**The density of WO3 (P2_1/c) as a function of biaxial strain in the (001) plane**

The question for WO3 (P2_1/c) is at which biaxial strain in the (001) plane its density reaches 6.96 g/cm³, within 0.01 g/cm³. We answer it with PBE calculations in CP2K 2026.2. It is worth keeping in mind that the runs are limited to a fixed set of settings, namely -0.75, 0, +0.75 and +1.5 %.

At 0 %, the starting point, the result is 6.87 g/cm³. As stretching a crystal usually lowers its density, and the present value is too low, the search moves towards −0.75 %. With this setting we obtain 6.96 g/cm³. This agrees with the target within the tolerance, which concludes the search.